# Search over pressure for a given band gap of MgSc2GeO6 (P2_1/c)

Which pressure brings the band gap of MgSc2GeO6 (P2_1/c) to 5.18 eV, within 0.01 eV? Calculations with r2SCAN, done in the unnamed code, settle this. The available settings are 0, 5, 10 and 15 GPa. No other setting can be run.

Start at 0 GPa. The run gives 5.02 eV. The value from the first run is too low. That run used an extreme setting, so only one direction is left. We take 5 GPa next. The result is 5.10 eV. A straight line through the last two runs reaches the target at about 10.0 GPa. The nearest available setting is 10 GPa. It gives 5.18 eV. The target 5.18 eV is met within the tolerance. The search ends here.

The table gives every run in sequence.

| pressure (GPa) | band gap (eV) |
|---|---|
| 0 | 5.02 |
| 5 | 5.10 |
| 10 | 5.18 |